The mean nearest-neighbour distance of Ga5As2P3 (R3m) as a function of strain along [1-100] under uniaxial stress

Calculations with GFN1-xTB, run in tblite, are used to locate the strain along [1-100] under uniaxial stress at which the mean nearest-neighbour distance of Ga5As2P3 (R3m) comes to 2.4452 Å, with a tolerance of 0.0020 Å. Calculations are available at -4.5, -3, -1.5 and 0 % and at no other settings.

At 0 %, the starting point, the result is 2.4534 Å. The value so far is too high. Since stretching a crystal usually moves its atoms apart, the next setting is -1.5 %, which gives 2.4438 Å. This lies within the tolerance of the target, and the search ends after two runs.